## Which pressure brings Lu4Ti3O12 (R-3) to the wanted lattice parameter c

To find the pressure at which the lattice parameter c of Lu4Ti3O12 (R-3) comes to 23.9558 Å (within 0.0700 Å), I did a series of r2SCAN calculations with VASP. Runs are possible at 0, 4, 8 and 16 GPa and at no setting in between.

I started at 8 GPa, which gave 24.5793 Å.

With the current value too high, and given that pressure usually shortens the lattice parameters, the sensible next step was 16 GPa. It produced 23.9953 Å.

Since that falls inside the tolerance, no further runs were needed. In total it took two runs.